The task was to find the biaxial strain in the (100) plane at which the maximum atomic spin moment of FeCoNi (I4mm) reached 2.710 μB, within 0.004 μB. This was determined with PBE calculations in Quantum ESPRESSO 7.5. Runs were restricted to -2, -1, 0, +1 and +2 %.

The starting point was 0 %. The result was 2.695 μB. This was too low. With only one run, the direction was not yet known, so a second run was made at -1 %. It gave 2.668 μB.

The last two runs, joined by a straight line, indicated about +0.6 %. At +1 %, the closest available, the result was 2.712 μB. This was within the tolerance, and the search ended after three runs.